**Tuning the lattice parameter c of Al3In3As4N2 (P3m1) through the pressure**

To find the pressure at which Al3In3As4N2 (P3m1) attains a lattice parameter c of 19.4199 Å, within 0.0050 Å, we performed a series of PBEsol calculations with VASP. Since runs are possible only at 0, 0.5, 1 and 1.5 GPa, the answer is restricted to these values.

The first calculation, at 0 GPa, gives 19.4312 Å. It is known that pressure usually shortens the lattice parameters. As the current result was too high, this pointed to 1 GPa as the next setting, and the run there gave 19.3768 Å. Because the values at 0 GPa and 1 GPa lie on either side of the target, the following run was placed at 0.5 GPa, in between, and gives 19.4052 Å. Between the neighbouring settings 0 GPa and 0.5 GPa the result passes the target of 19.4199 Å, yet neither setting gives a value within the tolerance, so the search concluded without a match. The nearer result belongs to 0 GPa (19.4312 Å), and interpolating linearly suggests the target would be met at about 0.22 GPa.